The aim is to identify, among 10 crystals of space group C2/m that contain aluminium, a crystal whose density is 2.52 g/cm³ within 0.08 g/cm³. Calculations with SevenNet-0 in SevenNet 0.13.0 are performed on one candidate at a time. The table below gives the mean atomic mass, known in advance, for every candidate.

| candidate | mean atomic mass (u) |
|---|---|
| MgAl5 | 26.5 |
| AlGaTe3 | 95.9 |
| Al4SiO8 | 20.3 |
| AlGaO3 | 28.9 |
| ZrAlW2C4 | 66.7 |
| ScAl3Ga2N6 | 29.1 |
| Sc2AlN3 | 26.5 |
| AlGaS3 | 38.6 |
| AlGaSe3 | 66.7 |
| Al2In2SiO8 | 33.8 |

Among crystals of space group C2/m that contain aluminium, previous calculations indicate that a higher mean atomic mass generally accompanies a higher density. The search is directed accordingly.

1. For ScAl3Ga2N6, the first candidate, the density is found to be 5.24 g/cm³.
2. The value lies above the target. The next candidate is therefore MgAl5, with a lower mean atomic mass of 26.5 u, and its calculation yields 2.53 g/cm³.

This crystal thus satisfies the condition of the search, which ends here.